The question is which share of Ti replaced by Hf brings the lattice parameter a of ZrTi3O8 (C222) to 5.567 Å, within 0.008 Å. Runs with PBE+U in SIESTA are used to find it. The search is restricted to 0, 33.3, 66.7 and 100 %, since runs are possible at these settings alone.

The first run, at 0 %, gives 5.521 Å.

The first run was made at an extreme setting. Its result was too low. This left only the settings on one side as candidates. The next choice was 33.3 %, which gave 5.572 Å.

The target was 5.567 Å, and this result lies within the tolerance. The search therefore ends.

An interpolation between the runs places the exact value of 5.567 Å at about 30.0 %.